Dependence of the mean nearest-neighbour distance of NiPdGe2 (Pmn2_1) on the strain along [001] under uniaxial stress

This section determines the strain along [001] under uniaxial stress that brings the mean nearest-neighbour distance of NiPdGe2 (Pmn2_1) to 2.4047 Å, to within 0.0006 Å, using PBEsol as implemented in the unnamed plane-wave code. Calculations are available only at the settings 0, +1.5, +3 and +4.5 %.

At +3 %, the first calculation yields 2.4127 Å.

At this stage the value was too high. It is known that stretching a crystal usually moves its atoms apart. The search therefore turned to 0 %, and the result was 2.4050 Å.

That result is within the tolerance, and the search is complete after two runs.